In this example we have 11 films that contain silicon and want to find one whose work function is 4.78 eV, within 0.06 eV. The work function is calculated for one candidate at a time, using PBEsol in Quantum ESPRESSO. We can draw on earlier calculations here, since they give the mean nearest-neighbour distance of every candidate. The table that follows summarizes them.

<table>
<tr><th>candidate</th><th>crystal structure</th><th>film</th><th>mean nearest-neighbour distance (Å)</th></tr>
<tr><td>TiNbSiGe(100)</td><td>–</td><td>7 Å, Nb at the surface</td><td>2.481</td></tr>
<tr><td>ZrCo2Si2(100)</td><td>I4/mmm</td><td>7.4 Å</td><td>2.319</td></tr>
<tr><td>FeSi2(110)</td><td>fluorite</td><td>7.6 Å</td><td>2.308</td></tr>
<tr><td>WMo2Si6(001)</td><td>C222</td><td>19.8 Å</td><td>2.517</td></tr>
<tr><td>Si4C(11-20)</td><td>R3m</td><td>7.0 Å</td><td>2.094</td></tr>
<tr><td>TaNiSi(110)</td><td>half-Heusler</td><td>6.0 Å</td><td>2.369</td></tr>
<tr><td>Co2NiSi6(100)</td><td>Immm</td><td>3.8 Å</td><td>2.277</td></tr>
<tr><td>MgScPtSi(10-10)</td><td>P6_3mc</td><td>7.5 Å</td><td>2.567</td></tr>
<tr><td>NiRuSi2(001)</td><td>P2_1</td><td>4.6 Å</td><td>2.351</td></tr>
<tr><td>ZrSi(010)</td><td>Cmcm</td><td>9.9 Å</td><td>2.639</td></tr>
<tr><td>NbSi2(001)</td><td>I4/mmm</td><td>12.3 Å</td><td>2.567</td></tr>
</table>

Earlier work on films that contain silicon shows a trend that helps here, since a larger mean nearest-neighbour distance tends to come with a smaller work function. Following this trend, we can pick the next candidate more sensibly.

We begin with Si4C(11-20), whose work function comes out as 4.92 eV. Since the result is too high, the next candidate should have a larger mean nearest-neighbour distance. Co2NiSi6(100), at 2.277 Å, gives 4.81 eV. That is close enough to 4.78 eV, which makes this crystal the one we wanted. We needed two runs to find it.